Which of 12 crystals that contain germanium has a maximum zone-centre phonon frequency without LO shift of 353 cm⁻¹, within 30 cm⁻¹? The maximum zone-centre phonon frequency without LO shift is calculated with SevenNet-0 in SevenNet, one candidate at a time.

We already know the mean atomic mass of every candidate. The values are listed here.

| candidate | mean atomic mass (u) |
|---|---|
| Si7Ge4Sn (Cm) | 50.5 |
| WSiGe (Cm) | 94.9 |
| TiGe2SnO8 (Cmmm) | 36.7 |
| NiPtGe3 (P3m1) | 94.3 |
| Ti2GeO6 (C222) | 29.4 |
| Co3NiSiGe (P3m1) | 56.0 |
| Si3Ge2SnC2 (Pm) | 46.5 |
| MgFeGe (P-62m) | 50.9 |
| ZnCdGeO4 (Imma) | 44.9 |
| Sc2SiGeO7 (Cm) | 27.5 |
| ZrHfSiGeO8 (Imm2) | 41.5 |
| Ni6Si2Ge (P-62m) | 53.4 |

Earlier results for crystals that contain germanium show that those with a higher mean atomic mass mostly have a lower maximum zone-centre phonon frequency without LO shift. This guides the choice of candidate.

Sc2SiGeO7 is calculated first. It gives 1040 cm⁻¹. This lies above the target. We therefore try NiPtGe3, whose mean atomic mass is higher, at 94.3 u. Its result is 178 cm⁻¹. This is too low. So a crystal with a lower mean atomic mass is next: Co3NiSiGe, with a mean atomic mass of 56.0 u. It gives 340 cm⁻¹. This meets the target of 353 cm⁻¹, so the search ends here.